Finding the strain along [100] under uniaxial stress that sets the minimum direct gap of Ga2In2AsP3 (Pmm2)

Target: a minimum direct gap of 0.605 eV for Ga2In2AsP3 (Pmm2), within 0.005 eV. Setting: strain along [100] under uniaxial stress. Method: PBE+D3 in GPAW 26.7.0. We used structures relaxed with PBEsol. Calculations are available only at -2, -1, 0, +1 and +2 %.

The search begins at -2 %, with a result of 0.569 eV.

The search began at an end of the available settings. That result falls short of the target. The next candidate is -1 %, on the only side left. It yields 0.607 eV. This is within the tolerance of the target, so the search stops.